Which of 12 crystals that contain germanium has a minimum direct gap of 1.73 eV, within 0.10 eV? We calculate the minimum direct gap for one candidate at a time with TPSS in VASP 6.6.1. The geometries come from an earlier relaxation with r2SCAN.

The mean atomic mass is already known for each candidate.

```
candidate,mean atomic mass (u)
ZnGa2GeN4 (I-42m),41.7
Ge3N4 (P6_3/m),39.1
GeSn2N4 (P2_1/m),52.3
Hf2GeO6 (P-3m1),58.4
GeO2 (rutile),34.9
GeC2O6 (C222),21.4
GeN2 (Pa-3),33.5
Si3Ge2 (C2/m),45.9
SiGe3 (P-6m2),61.5
TiGe3O8 (C2/m),32.8
Hf3Ge3N8 (P-6),61.8
Mg4SiGeO8 (P3m1),23.3
```

Earlier results on crystals that contain germanium show mean atomic mass and minimum direct gap moving in opposite directions in most cases. So a higher mean atomic mass points to a smaller minimum direct gap.

We start with Ge3N4, which gives 2.21 eV. The result exceeds the target, so a higher mean atomic mass is needed. Si3Ge2 has 45.9 u and gives 0.82 eV. A linear estimate from the last two points gives a mean atomic mass of about 41.4 u. Of those left, ZnGa2GeN4 comes nearest, with 41.7 u. It gives 1.65 eV. This crystal fits. No further candidate is needed.